### Finding the share of P replaced by As that gives Be2SiGeP4 (I-4) a chosen formation energy

Which share of P replaced by As gives Be2SiGeP4 (I-4) a formation energy of -0.316 eV/atom, within 0.005 eV/atom? We find out by calculation with HSE06 in VASP 6.6.1. Runs are available only at 0, 25, 50, 75 and 100 %.

We begin at 50 %. The result is -0.339 eV/atom. The value lies below the target. One point does not fix the direction. So we try 100 % next, which gives -0.291 eV/atom.

Draw a straight line through the last two results. It meets the target near 74 %. We run the nearest setting, 75 %, and get -0.313 eV/atom. The target was -0.316 eV/atom. This result lies within the tolerance, so we stop after three runs.